Finding the biaxial strain in the (0001) plane that gives AlGaCu2O4 (P-3m1) the wanted band gap

I want to find the biaxial strain in the (0001) plane at which AlGaCu2O4 (P-3m1) has a band gap of 1.31 eV, to within 0.01 eV. The runs use PW91 in GPAW 26.7.0. Structural relaxation was done beforehand with PBEsol. The calculations can be set up at -1.2, 0, +1.2 and +2.4 %, and at no other settings.

Starting at 0 %, the calculation gives 1.36 eV. Too high so far. Since a single run gives no direction, a second one follows at +2.4 %, with 1.25 eV. A straight line through the last two runs reaches the target at about +1.1 %. The nearest available setting is +1.2 %, which gives 1.31 eV. This lies within the tolerance of the target, so the search ends here.